## Picking one of the crystals of space group C2/c by its minimum direct gap

Take 10 crystals of space group C2/c. We look for a minimum direct gap of 1.80 eV, with a tolerance of 0.10 eV. We calculate one crystal after another with PBE+D3(BJ) in VASP 6.6.1. Here is the mean nearest-neighbour distance of each candidate. We know these from earlier calculations.

```
candidate  mean nearest-neighbour distance (Å)
SI2O6                                     1.72
Li2TeO3                                   1.90
Nb2O5                                     1.86
HfTiS4                                    2.45
PdBr2                                     2.45
Bi2Se3                                    2.80
TiBr4                                     2.42
ZrI4                                      2.78
BiAsN2F2                                  1.83
MgSiO3                                    1.70
```

Among crystals of space group C2/c, earlier results link the two properties. A larger mean nearest-neighbour distance mostly comes with a smaller minimum direct gap. That guides the next choice.

We calculate HfTiS4 first and get 0.42 eV. We fell short. So we pick Li2TeO3, which has a smaller mean nearest-neighbour distance of 1.90 Å. The result is 3.57 eV. Above target. We go to TiBr4, with its larger mean nearest-neighbour distance of 2.42 Å, and get 1.77 eV. This meets 1.80 eV within the tolerance. So the search has found its crystal.